### Target lattice parameter a for Al3InAs2P2 (Pmm2): search over the pressure

Sought is the pressure at which Al3InAs2P2 (Pmm2) has a lattice parameter a of 3.994 Å (within 0.001 Å). Calculations with GFN1-xTB in tblite 0.8.0 are used for this. Runs may be carried out at 0, 0.5, 1 and 1.5 GPa, and at no other settings.

First, 0 GPa is tried. This gives 4.020 Å. Because pressure usually shortens the lattice parameters, a value that is too high indicates on which side the next setting should lie. The setting 0.5 GPa was taken and yielded 4.011 Å.

From a straight line through the last two results, the target is expected near 1.44 GPa. The run is made at 1.5 GPa and gives 3.994 Å. With this, the target of 3.994 Å is met within the tolerance, and the search is ended.